# Determination of the share of Au replaced by Pd at which Au (fcc) attains a specified mean nearest-neighbour distance

The share of Au replaced by Pd at which the mean nearest-neighbour distance of Au (fcc) reaches 2.8619 Å, within 0.0070 Å, is sought. It is determined by calculations with r2SCAN+rVV10 in the unnamed code. Calculations are available only at the settings 0, 25, 50, 75 and 100 %.

Starting at 75 %, the calculation yields 2.7873 Å. This is too low. Since one run does not show which direction to take, a second run is made at 25 %, giving 2.8607 Å. The target of 2.8619 Å is thus reached within the tolerance, and the search ends here.